# A search for gap between filled and empty levels among nitrogen-doped crystals

Which of 15 nitrogen-doped crystals has a gap between filled and empty levels of 1.798 eV, within 0.080 eV? The gap between filled and empty levels is calculated with r2SCAN in the unnamed code, one candidate at a time.

For every candidate, earlier calculations provide the change in volume per atom, listed below.

\begin{tabular}{lrrr}
\hline
candidate & crystal structure & defect & change in volume (\%) \\
\hline
Zn3CdO4 & P3m1 & N-doped, cell of 48 atoms & -0.041 \\
BaTiO3 & R3m & N-doped, cell of 35 atoms & 0.852 \\
Ba3SnO & Pm-3m & N-doped, cell of 40 atoms & 0.683 \\
Al2Ga2GeO8 & C2/m & N-doped, cell of 26 atoms & 0.931 \\
SiO2 & P3\_221 & N-doped, cell of 27 atoms & 0.834 \\
SnO2 & I4\_1/amd & N-doped, cell of 30 atoms & 0.725 \\
AlGa2In3P6 & Cm & N-doped, cell of 36 atoms & -2.821 \\
SrTiO3 & I4/mcm & N-doped, cell of 40 atoms & 0.590 \\
HfTi3O8 & Cm & N-doped, cell of 36 atoms & 0.675 \\
SiC & wurtzite & N-doped, cell of 36 atoms & -0.371 \\
Sr2TaGaO6 & I4/m & N-doped, cell of 30 atoms & 0.788 \\
HfTiO4 & P2\_1/m & N-doped, cell of 24 atoms & 0.128 \\
MgV2O6 & Amm2 & N-doped, cell of 36 atoms & 0.349 \\
GeC & P3m1 & N-doped, cell of 40 atoms & 0.003 \\
ZrHf3O8 & P2/m & N-doped, cell of 24 atoms & 0.886 \\
\hline
\end{tabular}

For nitrogen-doped crystals, earlier data suggest the change in volume per atom and the gap between filled and empty levels mostly rise together: a larger change in volume per atom usually means a larger gap between filled and empty levels. This steers the search. The first candidate is N-doped Sr2TaGaO6, with a gap between filled and empty levels of 0.605 eV. Too low, so the next pick has a larger change in volume per atom. That is N-doped Al2Ga2GeO8, at 0.931 %, and it comes out at 2.070 eV. The result is above the target. Moving to a smaller change in volume per atom, we try N-doped SiO2 (0.834 %), which gives 1.770 eV. This crystal meets the target, so the search is done.